# Searching crystals of space group P-4m2 that contain oxygen for a given density

Let's find a crystal among 12 crystals of space group P-4m2 that contain oxygen whose density is 6.19 g/cm³, within 0.10 g/cm³. We run GPAW with LDA on one candidate at a time. We don't have to calculate the mean atomic mass. It is already known for all candidates:

| candidate | mean atomic mass (u) |
|---|---|
| Ba2Sr4SnPbO2 | 98.30 |
| ZnCuO2 | 40.23 |
| CaZnO2 | 34.36 |
| ZnCdO2 | 52.45 |
| MgCd3O4 | 53.19 |
| LuNbO4 | 55.31 |
| TaAlO4 | 45.32 |
| MgZn3O4 | 35.56 |
| HfGeO4 | 52.52 |
| LaNbO4 | 49.30 |
| ScNbO4 | 33.64 |
| Hf3TiO8 | 59.28 |

To choose the next candidate, we lean on earlier results for crystals of space group P-4m2 that contain oxygen, which show that those with a higher mean atomic mass mostly have a higher density. Starting with Hf3TiO8, the density is 9.56 g/cm³. Too high. ScNbO4, whose mean atomic mass is 33.64 u, is lower in mean atomic mass and gives 5.57 g/cm³. If we draw a straight line through the last two points, the target sits near a mean atomic mass of 37.62 u. The nearest remaining candidate is MgZn3O4, at 35.56 u, which gives 5.24 g/cm³. MgZn3O4 doesn't follow the rule of thumb, since its result lies further from the target. So there is more to it than the mean atomic mass. As the result falls short of the target, TaAlO4, with a higher mean atomic mass of 45.32 u, is calculated next and gives 7.94 g/cm³. A straight line through the last two results puts the target at a mean atomic mass of about 38.99 u. Of the crystals left, ZnCuO2 comes closest with 40.23 u, and it gives 6.10 g/cm³. That matches the target of 6.19 g/cm³, and we can stop after five runs.